The target is a density of states near the Fermi level of 1.522 states/eV per atom, within 0.050 states/eV per atom, among 9 crystals of space group P2/m that contain rhodium. Each candidate's density of states near the Fermi level is calculated in turn with PBEsol in VASP. Below is the volume per atom of each candidate, taken from earlier calculations.

| candidate | volume per atom (Å³) |
|---|---|
| Co2PtRh | 13.0 |
| AgAuRh2 | 15.0 |
| Al6Cu2Rh | 16.2 |
| CoRh | 12.1 |
| Co2RhIr | 12.7 |
| Ag3RhSn4 | 21.4 |
| Co4PdPt2Rh | 12.8 |
| Co2RhRu | 12.4 |
| Al2CuRh | 13.5 |

For crystals of space group P2/m that contain rhodium, earlier results show a lower density of states near the Fermi level mostly in those with a larger volume per atom. The search follows this.

The first candidate is Co4PdPt2Rh, with a density of states near the Fermi level of 1.113 states/eV per atom. The result is below the target, so I took CoRh, with a smaller volume per atom of 12.1 Å³. It gives 1.513 states/eV per atom. This crystal is the one being sought, so the search ends after two runs.